One at a time, 11 sheets that contain tungsten are calculated with PBE+D3(BJ) in GPAW 26.7.0 until one reaches an ionisation energy of 6.39 eV, within 0.04 eV.

From earlier calculations, the candidates have the following mean nearest-neighbour distances:

| candidate | form | mean nearest-neighbour distance (Å) |
|---|---|---|
| WS3 | single layer | 2.212 |
| W2MoSe2S4 | single layer | 2.432 |
| WMoSe2S2 | single layer | 2.447 |
| WMo2S6 | single layer | 2.403 |
| WSe2 | turned 180°, Se over a hollow | 2.535 |
| NbWS4 | single layer | 2.422 |
| WMoTe2Se2 | single layer | 2.611 |
| Cu2WSe2S2 | single layer | 2.301 |
| W2TeSe3 | 2 layers | 2.565 |
| WO2 | single layer | 2.048 |
| WMoS4 | 2 layers | 2.403 |

For sheets that contain tungsten, earlier results show mean nearest-neighbour distance and ionisation energy mostly moving in opposite directions. A larger mean nearest-neighbour distance therefore points to a lower ionisation energy.

The first run, on W2TeSe3, yields 4.44 eV. Too low, so the search moves to a smaller mean nearest-neighbour distance and takes WS3 (2.212 Å), which yields 5.82 eV. A linear estimate gives a mean nearest-neighbour distance of about 2.066 Å for the target. Among those left, WO2 with 2.048 Å is closest, and its value is 6.37 eV. With this result, the crystal sought is found after three runs.